The target is an effective hole mass of 0.953 mₑ, with a tolerance of 0.030 mₑ. The candidates are 11 crystals that contain boron. The effective hole mass comes from SCAN calculations in VASP 6.6.1, one crystal at a time. The crystal structures had been relaxed with PBEsol before these calculations. The table lists the band gap of each candidate, taken from earlier calculations.

| candidate | band gap (eV) |
|---|---|
| AlBP2 (Pmc2_1) | 0.6 |
| YBO3 (cubic perovskite) | 3.4 |
| ScBN2 (P3m1) | 2.3 |
| Zn3GaBN4 (Cc) | 0.9 |
| ScIn3B2N6 (Cm) | 0.7 |
| Al2InB3N6 (P3m1) | 0.9 |
| Y2GaBN4 (P3m1) | 1.0 |
| GaIn2BN4 (P3m1) | 0.7 |
| Al2BAsN4 (Cm) | 0.9 |
| B2PN (R3m) | 0.4 |
| AlBAsN (R3m) | 0.6 |

The choice is guided by earlier results for crystals that contain boron. In these, a larger band gap mostly comes with a larger effective hole mass.

The first run is for AlBP2. Its effective hole mass is 0.400 mₑ. Below the target. The search turns to ScBN2, whose band gap is 2.3 eV, a larger value. Its result is 1.026 mₑ. Too high. Y2GaBN4 is chosen next for its smaller band gap of 1.0 eV. The result is 1.830 mₑ. The result for Y2GaBN4 moved away from the target, against the rule of thumb. The band gap is not all that counts. Since the result is too high, we chose ScIn3B2N6, whose band gap is smaller at 0.7 eV, and obtained 0.360 mₑ. This is too low. A crystal with a larger band gap is next: Zn3GaBN4, with 0.9 eV. It gives 0.953 mₑ. This crystal is the one sought. The search ends.